Which of 9 crystals of four elements has a volume per atom of 14.6 Å³, within 0.8 Å³? The volume per atom is calculated for one candidate at a time with PBE in Quantum ESPRESSO.

Known values of mean atomic mass for the candidates are as follows.

| candidate | structure | mean atomic mass (u) |
|---|---|---|
| TiTa2CN2 | Cm | 74.97 |
| TaNbWC3 | P-6 | 82.29 |
| Sr2Hf2Pb2Bi | Cc | 165.09 |
| LuYGaN3 | Imm2 | 62.60 |
| HfFePdSi2 | I-4m2 | 79.39 |
| Bi4SbBrO4 | C2/m | 110.16 |
| Al4NiRhRu2 | R-3m | 58.96 |
| Mg2HgTe2Se | I-4m2 | 97.23 |
| BaCaHf2O6 | I-42m | 63.04 |

Earlier results for crystals of four elements show that those with a higher mean atomic mass mostly have a larger volume per atom, which guides the choice of candidates.

For Al4NiRhRu2, the first candidate, the volume per atom comes out as 13.1 Å³. Too low, so the search turns to a higher mean atomic mass, choosing BaCaHf2O6 (63.04 u), which gives 14.0 Å³. The search ends here, as this crystal fulfils the requirement.